Calculations with PBEsol in VASP determine the pressure at which AlAs (zinc blende) has a longitudinal speed of sound of 5.93 km/s, to within 0.01 km/s. Runs are available only at 0, 0.5, 1, 1.5 and 2 GPa.

Run 1 at 0 GPa yields 5.82 km/s. The first run used the setting at one end of the range, and its value came out too low. That leaves only the settings on one side, so 0.5 GPa is tried next. It gives 5.85 km/s. From a straight line through the two latest results, the target is expected near 1.83 GPa. At 2 GPa, the nearest setting available, the result is 5.93 km/s. The target was 5.93 km/s. This result is within tolerance, and the search stops here.